### Which of the crystals of space group P6_3/mmc has the density we want

Our task is to find, among 12 crystals of space group P6_3/mmc, a crystal with a density of 8.12 g/cm³, within 0.50 g/cm³. Each candidate gets its own PBEsol calculation in Quantum ESPRESSO 7.5.

We already know the mean atomic mass of every candidate, so we list it here:

```
candidate  mean atomic mass (u)
Ir5B4                       112
NaSb                         72
Ta3Sn                       165
Ti2SnB                       56
InNi2                        77
Na2MgPb                      69
ScTaN2                       63
NiIrGe                      108
Nb2InC                       78
Mg2Sn                        56
VMo2N                        64
CaMg2                        30
```

We lean on a trend from earlier results. In crystals of space group P6_3/mmc, the ones with a higher mean atomic mass mostly show a higher density, and that tells us where to look. The first candidate is CaMg2, which gives 1.78 g/cm³. That lands too low. We choose Nb2InC, which has a higher mean atomic mass of 78 u, and get 8.40 g/cm³. This crystal meets 8.12 g/cm³, and we need to look no further.